### Matching a wanted band gap among crystals of space group I-42m that contain selenium

Among 8 crystals of space group I-42m that contain selenium, we seek one whose band gap is 0.799 eV, within 0.060 eV. Calculations with PBE in GPAW check the candidates one at a time.

Earlier calculations supply one number per candidate: its volume per atom. The table gives these numbers.

| candidate | volume per atom (Å³) |
|---|---|
| Rb3NbSe4 | 46.877 |
| FeCu2SnSe4 | 23.645 |
| Ga2NiSe4 | 24.365 |
| CdCu2GeSe4 | 23.966 |
| ZnIn2Se4 | 28.309 |
| BaLi2SnSe4 | 27.816 |
| Zn2AlCuSe4 | 22.939 |
| GaInCu2Se4 | 24.075 |

A rule of thumb guides the next pick. In earlier results for crystals of space group I-42m that contain selenium, those with a larger volume per atom mostly have a larger band gap.

1. Rb3NbSe4 comes first. It gives 2.044 eV.
2. Too high. ZnIn2Se4 has a smaller volume per atom, namely 28.309 Å³, so it comes next. It gives 0.845 eV.

This crystal is the one that was sought, and the search stops.